**Searching crystals that contain strontium for a crystal with a chosen band gap**

The task is to pick out, among 11 crystals that contain strontium, one with a band gap of 2.046 eV, within 0.200 eV. Each candidate is calculated in turn with r2SCAN in the unnamed code.

What earlier calculations tell us about the formation energy of the candidates is summarised in this table.

```
candidate           structure  formation energy (eV/atom)
BaSrZr2O6                Cmmm                       -3.58
Ba2SrHf3O9               Cmmm                       -3.64
SrCaTi2O6                  R3                       -3.37
SrGa2Au3               P6/mmm                       -0.49
SrMg2Si2                P-3m1                       -0.10
BaSrCu2S2F2              P4mm                       -2.30
BaSrTiSnO6               Pmm2                       -2.94
SrSn2PbO6                Pmm2                       -2.01
SrGa2                  P6/mmm                       -0.60
Sr2ZrTiO6                P4mm                       -3.48
SrZrO3       cubic perovskite                       -3.55
```

Among crystals that contain strontium, the formation energy and the band gap tend to move in opposite directions in earlier results, so a higher formation energy points to a smaller band gap. This helps decide where to look.

For Sr2ZrTiO6, the first crystal tried, the result is 2.351 eV. That is too high, so the next candidate should have a higher formation energy: SrCaTi2O6, with -3.37 eV/atom. It gives 4.071 eV. The result for SrCaTi2O6 moved away from the target, against the rule of thumb, so the formation energy is evidently not all that counts. The search goes on. Being too high, the result points towards a higher formation energy, so SrSn2PbO6 is tried next. Its formation energy is -2.01 eV/atom, and it yields 2.079 eV. This result is close enough to the target of 2.046 eV, which makes this crystal the one sought.